Finding the biaxial strain in the (010) plane at which Si3GeO8 (Immm) reaches a given density

Consider Si3GeO8 (Immm). Calculations with PBEsol in VASP are used to find the biaxial strain in the (010) plane at which its density equals 4.55 g/cm³, to within 0.02 g/cm³. In this exercise the calculations can be carried out only at the settings -1.5, 0, +1.5 and +3 %, so the answer must be chosen from among these values.

We begin at 0 % and obtain 4.78 g/cm³. At this stage the value is too high. It is known that stretching a crystal usually lowers its density, and so the setting +1.5 % should bring the value closer to the target. The run gives 4.66 g/cm³. Drawing a straight line through the last two results, we expect the target near +2.9 %. We therefore run at +3 %, the closest setting available, and obtain 4.55 g/cm³. This falls within the tolerance, and with it the search ends after three runs in all.